From a set of 10 crystals of space group C222 that contain germanium, a crystal with a mean nearest-neighbour distance of 2.5032 Å, allowing a deviation of 0.0300 Å, is to be found. Each candidate is calculated individually in the unnamed plane-wave code at the r2SCAN level.

The mean atomic mass of each candidate is already known and is listed in the following table.

```
candidate    mean atomic mass (u)
TiVSi3Ge                    42.62
Si2GeO6                     24.98
Ta2NbSi2Ge4                 89.06
Ti2NbSi4Ge2                 49.58
Ti2TaSi4Ge2                 59.36
Ti2TaGe6                    79.16
Ti2VSi4Ge2                  44.92
Ge3Sn9O16                   55.08
Zr3GeO8                     39.52
ZrTiSi3Ge                   49.33
```

Candidates are selected using a trend found in earlier results for crystals of space group C222 that contain germanium: those with a higher mean atomic mass mostly have a larger mean nearest-neighbour distance. The search starts with Ti2NbSi4Ge2, which gives 2.5671 Å. A lower mean atomic mass is sought in the next candidate because the last result lies above the target. This leads to Ti2VSi4Ge2, with 44.92 u, which gives 2.5503 Å. Drawing a straight line through the last two points, the target should sit near a mean atomic mass of 31.86 u. Si2GeO6 is nearest among those left, with 24.98 u, and comes out at 1.6218 Å. From the last two results, a linear estimate points to a mean atomic mass of roughly 43.91 u. Among those left, TiVSi3Ge is closest with 42.62 u. It returns 2.5120 Å. The search ends here, since this crystal reaches the target of 2.5032 Å within the tolerance after four runs.